## Minimum direct gap of YScGa2O6 (P2_1/c) as a function of biaxial strain in the (001) plane

At what biaxial strain in the (001) plane does the minimum direct gap of YScGa2O6 (P2_1/c) reach 2.449 eV, within 0.010 eV? Calculations with PBEsol in VASP are used to answer this. Calculations are available only at -3, -2, -1 and 0 %.

We start at 0 %, which gives 2.267 eV.

Settings on only one side remain after the first run, at an extreme setting, returned a value that is too low. Running −1 % next gives 2.352 eV.

A straight line through the last two runs reaches the target at about −2.1 %. The nearest available setting is −2 %, which gives 2.422 eV.

Moving further in the same direction, to −3 %, gives 2.480 eV.

None of the available settings gives a result within the tolerance. The target 2.449 eV lies between the results of the neighbours −3 % and −2 %. The closer one is −2 %, at 2.422 eV. A linear estimate places the target at about −2.5 %.